**Searching films with (001) faces for a chosen surface energy**

We search 15 films with (001) faces for a surface energy of 2.16 J/m², within 0.07 J/m². Candidates are calculated one by one with PBEsol in GPAW.

From earlier calculations, the candidates have these mean nearest-neighbour distances:

| candidate | crystal structure | film | mean nearest-neighbour distance (Å) |
|---|---|---|---|
| BaBr2(001) | Pnma | 19.7 Å | 3.2123 |
| MgAl2Cu(001) | Cmcm | 14.2 Å | 2.5289 |
| Hf3Co2Ge3(001) | Cmcm | 13.2 Å | 2.4872 |
| Ir(001) | fcc | 21.1 Å | 2.6815 |
| Al2Cu(001) | Immm | 16.6 Å | 2.6732 |
| CoNiSi4(001) | C2/m | 12.9 Å | 2.2874 |
| CuAuSn(001) | I4/mmm | 19.2 Å | 2.7046 |
| GeO2(001) | P4_12_12 | 5.4 Å | 1.7221 |
| HfC(001) | rock salt | 11.5 Å | 2.2652 |
| CoCu2(001) | I4/mmm | 16.5 Å | 2.4591 |
| SrS(001) | rock salt | 17.9 Å | 2.9666 |
| Ti2C(001) | Fd-3m | 8.5 Å | 2.0713 |
| Ni2Cu3(001) | Immm | 12.4 Å | 2.4574 |
| Ti2WGe6(001) | C222 | 20.1 Å | 2.6091 |
| PtBi2(001) | Pa-3 | 13.4 Å | 2.7280 |

In films with (001) faces, a larger mean nearest-neighbour distance tends to come with a lower surface energy. Earlier results show this, and it steers the next pick. Ti2WGe6(001) is tried first. Its surface energy is 1.68 J/m². That is too low. So we take a crystal with a smaller mean nearest-neighbour distance: Ni2Cu3(001), at 2.4574 Å. It gives 2.03 J/m². This lies below the target. We move to a smaller mean nearest-neighbour distance and pick CoNiSi4(001) (2.2874 Å). It gives 2.02 J/m². The result for CoNiSi4(001) went the wrong way. The mean nearest-neighbour distance does not fully control the result. The search continues. Since the value is too low, the next candidate has a smaller mean nearest-neighbour distance. That is Ti2C(001), with 2.0713 Å. Its result is 2.15 J/m². This crystal fits. No further candidate is needed.